**Target mean nearest-neighbour distance of Co2PF (R-3m): determination of the pressure**

The pressure is sought at which Co2PF (R-3m) has a mean nearest-neighbour distance of 2.213 Å within 0.001 Å. Each run is a PBEsol calculation in Quantum ESPRESSO. Settings other than 0, 2, 4 and 6 GPa are not available.

The first run, at 4 GPa, gives 2.202 Å. Because pressure usually brings the atoms closer together, a value that is too low calls for a move to 0 GPa. That setting gives 2.213 Å. The target 2.213 Å is met within the tolerance, which ends the search after two runs.